For FeCoB (Ima2), we look for the biaxial strain in the (001) plane that gives a maximum atomic spin moment of 2.082 μB, accepting a deviation of 0.005 μB. The runs are done with VASP at the PBE level. In this protocol, the allowed settings are fixed to -3, -2, -1 and 0 %. Intermediate settings cannot be run.

We start at 0 % and obtain 2.112 μB. The first run used a setting at one end of the available range, and its result came out too high. Only settings on one side are left to try, so the next run uses −1 %. It gives 2.081 μB. The target is reached within the tolerance after two runs, and the search is complete. For reference, interpolation between the runs gives about −0.97 % for exactly 2.082 μB.